### Screening crystals that contain tantalum by bulk modulus

We search 16 crystals that contain tantalum for a bulk modulus of 256.77 GPa, with a tolerance of 6.00 GPa. Candidates are calculated one by one using PET-MAD-S 1.6 in UPET. The following table gives the mean nearest-neighbour distance of the candidates, taken from earlier calculations.

| candidate | mean nearest-neighbour distance (Å) |
|---|---|
| TaNbW2S5O3 (Cm) | 2.166 |
| Ta3NbAs2P2 (Cm) | 2.553 |
| K6TaNbSe8 (R3) | 2.747 |
| Hf3TaC4 (Pm-3m) | 2.294 |
| TaV6 (I4/mmm) | 2.621 |
| ZrHfTa2Si2 (Fmm2) | 2.661 |
| TaW3Si3Ge (Pmm2) | 2.613 |
| Ta2NbV3N6 (P-6) | 1.971 |
| Ta2W2Mo (I4mm) | 2.764 |
| HfTa2NbC4 (I4/mmm) | 2.247 |
| HfTaV4 (R-3m) | 2.662 |
| TaAl3 (I4/mmm) | 2.715 |
| Ta4CN (P31m) | 2.161 |
| TaMo2N3 (P-3m1) | 2.191 |
| ZrTa3Si2 (Pmc2_1) | 2.604 |
| TaWO4 (Cmmm) | 1.988 |

Within crystals that contain tantalum, earlier results show that the bulk modulus is mostly lower when the mean nearest-neighbour distance is larger. Candidates are chosen with this in mind. The search begins with TaMo2N3, which gives 291.41 GPa. This is too high, so the next candidate has a larger mean nearest-neighbour distance: Hf3TaC4, with 2.294 Å. It gives 235.81 GPa. Drawing a straight line through the last two results gives a mean nearest-neighbour distance of about 2.255 Å for the target. Next, then, is HfTa2NbC4 (2.247 Å), with 257.05 GPa. This crystal is the one that was looked for, and the search ends.